Which of 12 crystals of three elements has an effective electron mass of 0.22 mₑ, within 0.01 mₑ? I calculated the effective electron mass with PBE in the unnamed code, one candidate at a time. Earlier calculations already give the minimum direct gap of each candidate, and I have collected them in the table below.

| candidate | structure | minimum direct gap (eV) |
|---|---|---|
| Mg6ZnO7 | R-3m | 3.3 |
| LuHS | P4/nmm | 0.4 |
| ZnCd4Te5 | Imm2 | 0.6 |
| Zn2BrCl3 | P-6m2 | 0.8 |
| Na4LiF5 | I4/mmm | 6.1 |
| Al3As2P | P3m1 | 2.0 |
| Mg6ZnSe7 | R-3m | 1.4 |
| Hf3Ge3N8 | P-6 | 1.5 |
| InCu7O4 | C2/m | 0.7 |
| LuAl3O6 | R3 | 5.0 |
| Ag2GeS3 | Cc | 0.3 |
| YSc2N3 | Cmcm | 0.5 |

Among crystals of three elements, earlier results suggest that a larger minimum direct gap mostly goes with a larger effective electron mass. That gave me a way to choose.

The first candidate is ZnCd4Te5, and its effective electron mass comes out as 0.06 mₑ. Falling short of the target, I turned to a crystal with a larger minimum direct gap, Mg6ZnO7 at 3.3 eV. It gives 0.42 mₑ. A straight line through the last two results puts the target at a minimum direct gap of about 1.8 eV. Of the remaining candidates, Al3As2P comes nearest (2.0 eV), and it gives 0.33 mₑ. That is too high, so next comes a crystal with a smaller minimum direct gap: InCu7O4, with 0.7 eV. It gives 0.21 mₑ. That meets the target of 0.22 mₑ, so this crystal is the one.